# Screening crystals that contain fluorine for a specified band gap

Using PBE0 in VASP 6.6.1, we calculate the band gap of 11 crystals that contain fluorine one after the other until one reaches 3.16 eV within 0.10 eV. Before these calculations, we relax the crystal structures with PBE+D3(BJ). We know the mean atomic mass of all candidates in advance, as the table below shows.

```
candidate,mean atomic mass (u)
CdF2 (rutile),50.14
SbI3ClF7 (P1),55.91
SbI3Cl5F3 (P1),61.39
GaH4NF4 (I4/mcm),16.38
ZrHfCl4F4 (P2),48.75
TiSnF8 (Cmmm),31.86
YAgI2F2 (R3m),81.43
SnF4 (I4/mmm),38.94
Br2Cl3F3 (Cm),40.39
SbI3Cl3F5 (P1),58.65
TiCl2F2 (Cmmm),31.35
```

The choice of the next candidate follows a trend seen in earlier results for crystals that contain fluorine: a higher mean atomic mass mostly comes with a smaller band gap. We take Br2Cl3F3 first and obtain a band gap of 3.64 eV. This result is too high, so we turn to a crystal with a higher mean atomic mass: ZrHfCl4F4, whose mean atomic mass is 48.75 u. It gives 6.16 eV. The result for ZrHfCl4F4 moves away from the target, against the rule of thumb, so the mean atomic mass is not all that counts. We continue the search. Since the result exceeds the target, the next candidate has a higher mean atomic mass. We take YAgI2F2 (81.43 u) and find 2.55 eV. Too low a value calls for a lower mean atomic mass. With 58.65 u, SbI3Cl3F5 fits, and its calculation yields 3.42 eV. A linear estimate from the last two results places the target near a mean atomic mass of 65.46 u. We take SbI3Cl5F3, the closest of those left at 61.39 u, and obtain 3.23 eV. This is the crystal the search looks for, and the search ends after five runs.